Which of the 8 crystals that contain indium reaches a minimum direct gap of 0.74 eV, within 0.06 eV? We answer this by calculating candidates one at a time with optB88-vdW in VASP.

Previous calculations supply the formation energy of each candidate. They are summarised in the following table.

```
candidate    structure  formation energy (eV/atom)
InP           wurtzite                       -0.22
InBN2            P-4m2                       -0.09
InAgBrCl          Amm2                       -0.74
InCuBrCl          Amm2                       -0.66
Al2InAsP2         P3m1                       -0.50
InBAsN            Amm2                       -0.11
YScInN3           P3m1                       -1.31
InP        zinc blende                       -0.22
```

Among crystals that contain indium, a higher formation energy has mostly gone together with a smaller minimum direct gap in earlier results. That trend helps decide which candidate to try next.

1. For the first candidate, Al2InAsP2, the result is 1.45 eV.
2. Too high. We therefore moved to a higher formation energy and took InBN2, with -0.09 eV/atom. It yields 0.72 eV.

This is within the tolerance, so this crystal is the one sought.